Finding a crystal with a specified density among crystals of space group R-3m

Among 10 crystals of space group R-3m, we seek one with a density of 5.11 g/cm³ within 0.20 g/cm³. The calculations use PET-OMAD-S as implemented in UPET 0.3.1, one candidate at a time.

For guidance, the known mean atomic mass of each candidate appears below.

| candidate | mean atomic mass (u) |
|---|---|
| Y2Sc3N5 | 38.27 |
| Hf5C2N3 | 95.85 |
| CuSbS2 | 62.36 |
| AlNi | 42.84 |
| As | 74.92 |
| CdCN2 | 38.11 |
| Li5Sn2 | 38.87 |
| In2Ni3 | 81.14 |
| CoAgO2 | 49.70 |
| MgB12C2 | 11.87 |

Earlier results for crystals of space group R-3m show that a higher mean atomic mass mostly goes with a higher density. This trend guides the choice of candidates.

We start with CdCN2, which gives 4.85 g/cm³.

The result undershoots. A higher mean atomic mass should help, so we take Y2Sc3N5 (38.27 u). It returns 5.13 g/cm³.

It matches 5.11 g/cm³ within the tolerance. The search ends after two runs.